**Finding a target mean nearest-neighbour distance among crystals of three elements**

Among 9 crystals of three elements, I looked for one with a mean nearest-neighbour distance of 1.7630 Å to within 0.0400 Å, running vdW-DF-cx in SIESTA on one candidate after the other.

Here is the mean atomic mass for all candidates, which was known beforehand.

\begin{tabular}{lrr}
\hline
candidate & structure & mean atomic mass (u) \\
\hline
GeSiC2 & C2/m & 31.2 \\
CdZnS2 & P-6m2 & 60.5 \\
W4Te5S3 & Pm & 122.5 \\
LaNi2Ge2 & I4/mmm & 80.3 \\
HfSn3O8 & P-4m2 & 55.2 \\
SrSn3O4 & Cm & 63.5 \\
Ga4SiPb & R3m & 85.7 \\
HfTeSe & P2/m & 128.4 \\
ScB2N3 & Cm & 18.1 \\
\hline
\end{tabular}

For crystals of three elements, earlier results link a higher mean atomic mass to a larger mean nearest-neighbour distance in most cases. This is used to pick the next candidate.

1. I started with ScB2N3 and got a mean nearest-neighbour distance of 1.5878 Å.
2. Since the value falls short, a candidate with a higher mean atomic mass comes next. That is GeSiC2 (31.2 u), which gives 1.7847 Å.

With this result inside the tolerance, the search is complete after two runs.